We looked for the strain along [0001] under uniaxial stress at which the mean nearest-neighbour distance of GaInAsN (P3m1) comes to 2.138 Å, allowing a tolerance of 0.001 Å. Each run used PBEsol in Quantum ESPRESSO 7.5. Bear in mind that we can only look at 0, +1, +2 and +3 %, since those are the settings for which runs can be done here.

The first run, at 0 %, gives 2.131 Å. The value so far is too low. Since stretching a crystal usually moves its atoms apart, the next setting to try is +1 %, which gives 2.134 Å. From the last two runs, a linear estimate places the target at about +2.3 %. At +2 %, the closest available setting, the result is 2.138 Å. That meets the target within the tolerance, which ends the search after three runs.